Tuning the change in volume per atom of AlW2N3 (Immm) by pressure

The question is at which pressure the change in volume per atom of AlW2N3 (Immm) reaches -1.12 %, within 0.20 %. We answer it with PBE calculations in CP2K 2026.2. For this question, the choice is limited to 4, 8, 12 and 16 GPa, since those are the only settings at which runs are possible.

The first run, at 12 GPa, gives -3.41 %. That is too low, and a single run does not tell us which way to move. A second run at 8 GPa gives -2.34 %. From a linear estimate through the last two points, the target should be reached at roughly 3.4 GPa. Running at the nearest setting, 4 GPa, gives -1.21 %. With -1.21 % at 4 GPa, the value is close enough to -1.12 %, and the search ends.

All of the runs discussed so far are summarised below, in the order in which they were performed.

| pressure (GPa) | change in volume (%) |
|---|---|
| 12 | -3.41 |
| 8 | -2.34 |
| 4 | -1.21 |